**Matching a required band gap within a set of crystals of four elements**

Calculations with PBE in ABINIT were run one candidate at a time to find which of 13 crystals of four elements gives a band gap of 0.426 eV within 0.100 eV. The crystal structures had been relaxed with PBEsol beforehand. The mean atomic mass was known for each candidate in advance:

```
candidate	mean atomic mass (u)
ScAl2InN4 (Pm)	33.72
ScGa2InO6 (P-3m1)	39.52
AlInCu2O4 (P2/m)	41.61
HfHgCO (P3m1)	101.77
YAlInN3 (P3m1)	45.45
Zr2TaWSi4 (Pmmm)	82.45
Zr2TiTaO8 (C2/m)	44.94
NbPb2SbO6 (Amm2)	72.51
Sr2HfNbO6 (P4/mmm)	54.26
Al4SbAsP2 (Cm)	45.82
YAl4GaN6 (Cm)	29.22
Ge3SnTe2Se2 (R3m)	93.72
Ba2CaWO6 (I4/m)	59.46
```

Among crystals of four elements, earlier data showed mean atomic mass and band gap mostly moving in opposite directions: a higher mean atomic mass usually meant a smaller band gap. Candidates were picked accordingly. Run one was done for Ba2CaWO6 and gave 2.974 eV. To bring the value down, a higher mean atomic mass was needed. HfHgCO, at 101.77 u, was calculated and returned 0.183 eV. By linear estimate, the target corresponded to a mean atomic mass of about 98.09 u. Ge3SnTe2Se2 was the closest remaining match at 93.72 u and gave 0.342 eV. This crystal fulfilled the target, 0.426 eV, and the search ended after three runs.